The aim is to find the strain along [0001] under uniaxial stress that brings the uniaxial stress of Si3Sn (R3m) to 3.5 GPa, within 0.5 GPa. We answer this with SCAN in VASP. The available settings are limited to -3, -1.5, +1.5 and +3 %.

The search begins at -3 %, which gives -4.9 GPa. So far the result is too low. From physics, more stretching needs more tensile stress. This points to -1.5 %, and the run gives -2.4 GPa. A linear estimate from the last two runs places the target near +2.0 %. We run the closest available setting, +1.5 %, and obtain 2.3 GPa. A further step in the same direction, to +3 %, gives 4.6 GPa. The target of 3.5 GPa falls between the results of the adjacent settings +1.5 % and +3 %. Both miss the tolerance, so the search finds no suitable setting. The best of the two is +3 %, which gives 4.6 GPa, and a straight line between the results meets the target at about +2.3 %.